## Finding the biaxial strain in the (0001) plane that gives Ge (P6_3/mmc) a set density

The task: find the biaxial strain in the (0001) plane that gives Ge (P6_3/mmc) a density of 4.830 g/cm³, within 0.020 g/cm³. We calculate with PW91 in VASP. The runs exist for -2, -1, 0, +1 and +2 %, and for no other settings.

At 0 % the calculation gives 4.997 g/cm³. Physics points the way here: stretching a crystal usually lowers its density. With the value too high, we pick +1 %. The result is 4.920 g/cm³. The last two runs give a linear estimate of about +2.2 %. We choose +2 %, the closest setting, and find 4.839 g/cm³. We are within the tolerance now, and the search stops after three runs.